This search covers 15 crystals of space group I-4 and targets a Young's modulus of 138 GPa within 4 GPa. The Young's modulus is calculated for each candidate in turn, with SevenNet-0 in SevenNet. The table below lists the mean nearest-neighbour distance for every candidate, taken from earlier calculations.

<table>
<tr><th>candidate</th><th>mean nearest-neighbour distance (Å)</th></tr>
<tr><td>Cd4SiGeO8</td><td>1.8669</td></tr>
<tr><td>Mg2SiSnAs4</td><td>2.4874</td></tr>
<tr><td>ZnAgSbO4</td><td>1.9931</td></tr>
<tr><td>ZnAlGaSe4</td><td>2.4455</td></tr>
<tr><td>Al4GaP5</td><td>2.3813</td></tr>
<tr><td>In5As4P</td><td>2.6290</td></tr>
<tr><td>LuYV2O8</td><td>1.8548</td></tr>
<tr><td>Cu2SnPbTe4</td><td>2.7043</td></tr>
<tr><td>MgCdSi2As4</td><td>2.4602</td></tr>
<tr><td>Cd2SiGeP4</td><td>2.3604</td></tr>
<tr><td>YV2InO8</td><td>1.8534</td></tr>
<tr><td>Lu2NbVO8</td><td>1.9050</td></tr>
<tr><td>Cd2SiGeAs4</td><td>2.4836</td></tr>
<tr><td>WPb2TeO8</td><td>1.9804</td></tr>
<tr><td>Ti2SiGeO8</td><td>1.7778</td></tr>
</table>

Among crystals of space group I-4, a larger mean nearest-neighbour distance has mostly gone with a lower Young's modulus in earlier results. We use this to pick candidates.

1. The first result, for WPb2TeO8, is 50 GPa.
2. The value is too low, and Ti2SiGeO8, having a smaller mean nearest-neighbour distance of 1.7778 Å, is therefore examined. It gives 136 GPa.

With this result the crystal meets the target of 138 GPa, and we stop after two runs.